This section describes a search among 8 sheets that contain hafnium for one whose ionisation energy equals 6.55 eV, within 0.03 eV. Each candidate is calculated individually with HSE06@PBE in GPAW 26.7.0. The geometries were taken from an earlier relaxation carried out with PBE+D3(BJ). Earlier calculations provide the band gap for every candidate, as summarised in the following table.

```
candidate           form  band gap (eV)
HfSe2           3 layers            1.2
ZrHf3Se4S4  single layer            1.5
ZrHf2Se6        3 layers            1.1
HfPtS4          2 layers            1.6
HfPt2Se6        2 layers            1.1
ZrHf2SeS5       2 layers            1.7
Hf2SnS6         2 layers            1.9
HfSn2SeS5   single layer            1.4
```

Among sheets that contain hafnium, a larger band gap has mostly been found together with a higher ionisation energy in earlier results, and the search is directed accordingly.

The first calculation is carried out for ZrHf3Se4S4 and yields an ionisation energy of 6.20 eV.

As the result is too low, a candidate with a larger band gap is taken next. For ZrHf2SeS5 (1.7 eV), the calculation gives 6.55 eV.

This crystal meets the criterion, and no further candidates need to be examined.